### Finding a target electron affinity in films with (001) faces that contain oxygen

This search covers 10 films with (001) faces that contain oxygen. The target is an electron affinity of 2.1 eV, within 0.1 eV, and each candidate gets its own LDA run in VASP 6.6.1.

Earlier calculations give the mean nearest-neighbour distance of each candidate. They are listed below.

\begin{tabular}{lrrr}
\hline
candidate & crystal structure & film & mean nearest-neighbour distance (Å) \\
\hline
Mg2SO(001) & – & 8 Å, S at the surface & 2.1163 \\
ZrHfO4(001) & P2\_1/c & 10.7 Å & 1.9988 \\
Na4Br2O(001) & I4/mmm & 7.3 Å & 2.4587 \\
Ba2SnO4(001) & – & 13 Å, Ba at the surface & 2.2390 \\
AlGaO3(001) & C2/m & 5.5 Å & 1.8938 \\
Ta2O5(001) & C2/m & 6.9 Å & 1.9016 \\
MgO(001) & rock salt & 4.2 Å & 2.0815 \\
HfO2(001) & rutile & 8.0 Å & 1.9760 \\
TiO2(001) & I4\_1/amd & 9.5 Å & 1.9149 \\
BaSrSnO4(001) & – & 13 Å, Sr at the surface & 2.2122 \\
\hline
\end{tabular}

We use a trend from earlier results for films with (001) faces that contain oxygen: where the mean nearest-neighbour distance is larger, the electron affinity is mostly smaller.

We calculate TiO2(001) first and get 5.1 eV. Above target. Ba2SnO4(001) has a larger mean nearest-neighbour distance, 2.2390 Å, and gives 1.4 eV. A straight line through the last two results puts the target at a mean nearest-neighbour distance of about 2.1777 Å. Of the remaining crystals, BaSrSnO4(001) comes nearest (2.2122 Å). It gives 2.1 eV. The result meets the target of 2.1 eV, so this is our crystal.